**Search among crystals of three elements for a target formation energy**

We set out to find which of 12 crystals of three elements has a formation energy of -1.540 eV/atom, within 0.100 eV/atom, calculating the formation energy with PBEsol in SIESTA for one candidate at a time.

The mean atomic mass of every candidate is already known and is listed in the table below.

```
candidate  structure  mean atomic mass (u)
ZrTiSi        P4/nmm                  55.7
Co2NiPt       I4/mmm                  92.9
SrPbP          P-6m2                 108.6
In2GeS4        I-4m2                  61.5
SiGeO4          Cmmm                  27.5
Zr2HfO6        P-3m1                  50.8
Sc3Si6N11       P4bm                  22.9
ScZn3B         Pm-3m                  50.4
TiZnCl6          R-3                  40.7
LiAlO2          R-3m                  16.5
PdPtSn2       Pmn2_1                 134.7
Ag3Au3Bi2       Pmm2                 166.6
```

Among crystals of three elements, a higher mean atomic mass has generally gone together with a higher formation energy in earlier results, so the search was steered accordingly. The first candidate was ScZn3B, whose formation energy came out as 0.174 eV/atom. This is too high, so we turned next to a crystal with a lower mean atomic mass, namely Sc3Si6N11, whose mean atomic mass is 22.9 u. It gave -1.540 eV/atom. That matches the target of -1.540 eV/atom, and the search was complete.